### Finding the biaxial strain in the (0001) plane at which PtTe (R-3m) reaches a chosen Fermi velocity

To see at which biaxial strain in the (0001) plane PtTe (R-3m) attains a Fermi velocity of 7.323 ×10⁵ m/s, within 0.006 ×10⁵ m/s, we run a sequence of calculations with vdW-DF-cx in SIESTA 5.4.2. The calculations are limited to a fixed set of settings, namely 0, +0.5, +1 and +1.5 %, and no values in between are available.

At +1 %, the starting point, the result is 7.373 ×10⁵ m/s.

That is too high, and from one run we cannot tell which way to go. So we try +0.5 % as well, which gives 7.416 ×10⁵ m/s.

If we draw a straight line through the last two points, it meets the target near +1.58 %. We take +1.5 %, the closest setting we have, and obtain 7.326 ×10⁵ m/s.

With this the target of 7.323 ×10⁵ m/s is reached within the tolerance, and the search ends after three runs.

Set out in sequence, the runs just described are as follows.

```
strain (%)  mean Fermi velocity (×10⁵ m/s)
1                                    7.373
0.5                                  7.416
1.5                                  7.326
```